**Finding the biaxial strain in the (11-20) plane that gives Cs4PbCl6 (R-3c) the wanted band gap**

The question is at which biaxial strain in the (11-20) plane the band gap of Cs4PbCl6 (R-3c) reaches 5.200 eV, within 0.008 eV. I answer it with HSEsol calculations in VASP. Before these calculations, all structures had been relaxed with PBE. For this check, calculations are possible at -2.4, -1.6, -0.8 and 0 % only, and I cannot add intermediate settings.

The first run, at 0 %, gives 5.222 eV. The first run was at the end of the setting range, and its value was too high. With only one direction left, I moved to −1.6 %, which gave 5.143 eV. The straight line through the last two results meets the target at about −0.45 %. At −0.8 %, the closest setting, the result is 5.184 eV. I found no setting that works. −0.8 % and 0 % are adjacent settings whose results bracket 5.200 eV, yet both miss it by more than the tolerance. The nearer one is −0.8 %, at 5.184 eV. Linear interpolation puts the target at roughly −0.46 %.